The task is to find which of 13 crystals that contain carbon has a density of 3.7 g/cm³, within 0.3 g/cm³. The density is computed with PBEsol in VASP 6.6.1, one candidate at a time.

The mean atomic mass is already known for every candidate and is listed below.

| candidate | mean atomic mass (u) |
|---|---|
| Pb5C3 (Pmm2) | 134.0 |
| K6SeC (R-3m) | 40.7 |
| LuB2C2 (P4/mbm) | 44.1 |
| Sn2C3 (R3m) | 54.7 |
| Hf3Ti3Al2C4 (P-3m1) | 65.1 |
| Nb8CN7 (C2/m) | 53.3 |
| Sc2CO (P-6m2) | 29.5 |
| Ti2Mo2CN (Cmmm) | 52.3 |
| TiNbAlC (R3m) | 44.9 |
| SrP2C (R-3m) | 40.4 |
| Ti4WC2N3 (R3m) | 44.1 |
| Li6CS (P-6m2) | 10.7 |
| Ta3NbWC5 (Imm2) | 88.0 |

For crystals that contain carbon, previous results indicate that the density mostly rises with the mean atomic mass: a higher mean atomic mass tends to mean a higher density. The choice of candidate follows this trend.

Starting with Li6CS, we obtain 1.5 g/cm³. Too low. We move to a crystal with a higher mean atomic mass, namely Sc2CO (29.5 u), which gives 3.6 g/cm³. This is close enough to the target, and the search among the candidates ends here after two runs.